Calculations with optB88-vdW in CP2K 2026.2 were made, one candidate at a time, to find which of 10 sheets that contain selenium had an energy above the bulk of 0.342 J/m² within 0.004 J/m².

Earlier calculations had already given the layer spacing of every candidate. These values are listed below.

```
candidate      form  layer spacing (Å)
Mo2SeS3    2 layers              6.256
WMoSe4     2 layers              6.668
BiSbTe2Se  2 layers             10.296
Hf3Se5S    2 layers              6.212
Ge2SeS     2 layers              5.504
Al2SeS     2 layers              8.062
PtSe2      3 layers              5.342
GaIn3Se4   2 layers              8.334
HfSeS      2 layers              6.051
HfSe2      4 layers              6.235
```

Among sheets that contain selenium, earlier results had shown that the energy above the bulk was mostly lower where the layer spacing was larger. The candidates were picked with this in mind. The first candidate was HfSe2, with an energy above the bulk of 0.408 J/m². Too high, so the search moved to a larger layer spacing, choosing Al2SeS at 8.062 Å. It gave 0.342 J/m². This crystal met the target within the tolerance, so the search ended here.